## Finding the biaxial strain in the (010) plane at which TaCu3As2I2 (Cmm2) reached a chosen volume per atom

For TaCu3As2I2 (Cmm2), we looked for the biaxial strain in the (010) plane at which the volume per atom was 24.344 Å³, give or take 0.050 Å³. We ran PBEsol in VASP at one setting after another. We could only run calculations at -1.5, -0.75, 0, +0.75 and +1.5 %, so we limited the search to these settings.

Our first run was at 0 %. It gave 23.861 Å³. At this point the value was too low. We knew that stretching a crystal usually gives it more volume, so we chose +1.5 % as the next setting, on the side that this pointed to. It gave 24.316 Å³. The value lay within the tolerance, and the search was complete after two runs.